The transverse speed of sound of 12 crystals of space group C2/m that contain silicon is to be calculated with SevenNet-0 in SevenNet, one candidate at a time, until one meets 2.67 km/s within 0.09 km/s.

The mean nearest-neighbour distance of each candidate is known from earlier calculations and is listed in the following table.

| candidate | mean nearest-neighbour distance (Å) |
|---|---|
| ZrSi2GeO8 | 1.8355 |
| Si2GeSnO8 | 1.8413 |
| SiGeSn2O8 | 1.8835 |
| Al2Ga2SiO8 | 1.8301 |
| W3Mo2Si10 | 2.6075 |
| W2MoSi6 | 2.6120 |
| Ga2In2SiO8 | 1.8663 |
| MgSiO3 | 1.7114 |
| ScInSi2O7 | 1.7277 |
| Sc2Al2SiO8 | 1.8671 |
| Zn4SiSnO8 | 1.9242 |
| Mg4SiSnO8 | 1.9183 |

Since earlier results for crystals of space group C2/m that contain silicon show a larger mean nearest-neighbour distance mostly accompanying a lower transverse speed of sound, the search among them relied on this tendency.

We begin with Mg4SiSnO8, which gives 4.14 km/s. With the result too high, the search moves to W3Mo2Si10, whose mean nearest-neighbour distance of 2.6075 Å is larger, and obtains 2.69 km/s. Its value matches the target of 2.67 km/s within the tolerance, so this crystal is the one the search was looking for.